The question here is which of 11 crystals that contain zirconium has a formation energy of -2.85 eV/atom, within 0.10 eV/atom. I calculated the formation energy for one candidate at a time with PBEsol in CP2K. For all candidates the mean atomic mass is known beforehand, as shown here.

```
candidate   structure  mean atomic mass (u)
ZrSnS4             Pc                 56.36
Zr3HfS8          Amm2                 59.05
ZrRu6Si6       P6/mmm                 66.63
ZrTaCN         P4/mmm                 74.55
ZrCu2Hg       Heusler                104.73
Zr3Si2GeN8         Pm                 36.75
CaZr2PbO6        P4mm                 52.57
Ba2SrZr3O9       Pmm2                 52.00
ZrNbN2           R-3m                 53.04
ZrSiO4         Pmn2_1                 30.55
ZrTaSi2        Pmn2_1                 82.09
```

For crystals that contain zirconium, earlier results indicate that the formation energy is mostly higher where the mean atomic mass is higher. I chose the candidates accordingly.

I began with ZrCu2Hg, which gave -0.22 eV/atom. As the result was above the target, the next candidate needed a lower mean atomic mass. ZrNbN2, with 53.04 u, gave -1.60 eV/atom. With the result too high, a lower mean atomic mass was called for, and ZrSiO4 (30.55 u) came next, giving -2.92 eV/atom. This crystal is the one that was sought, and the search ended after three runs.